Which biaxial strain in the (0001) plane brings the Fermi velocity of TaMoSiC (R3m) to 3.628 ×10⁵ m/s, give or take 0.003 ×10⁵ m/s? The calculations below, done with LDA in GPAW, settle it. For the structures themselves, a prior relaxation with r2SCAN was used. The available runs are at -0.8, 0, +0.8 and +1.6 %, and computing at any other setting was not possible.

Starting at 0 %, the result is 3.724 ×10⁵ m/s. To see which way to go from a value that is too high, a second run at +0.8 % is needed. It gives 3.636 ×10⁵ m/s. That moved the right way but not far enough, so the next run is at +1.6 %, further on. It gives 3.628 ×10⁵ m/s. With that, the target is met within tolerance and no further runs are needed.